**Setting the minimum direct gap of Ga5As4P (R3m) by biaxial strain in the (0001) plane**

For Ga5As4P (R3m), the biaxial strain in the (0001) plane is sought that brings the minimum direct gap to 0.46 eV, within 0.01 eV, using LDA calculations in SIESTA 5.4.2. The geometries used here were relaxed with r2SCAN in an earlier step. Calculations are available only at 0, +0.5, +1 and +1.5 %.

Starting at 0 %, the value is 0.50 eV. Starting from an end of the range gave a value that was too high. All remaining settings lie on one side, and +1 % is next. The result is 0.37 eV. A straight line through the last two runs reaches the target at about +0.31 %. The nearest available setting, +0.5 %, gives 0.46 eV. This matches the target within the tolerance. The search ends here, after three runs.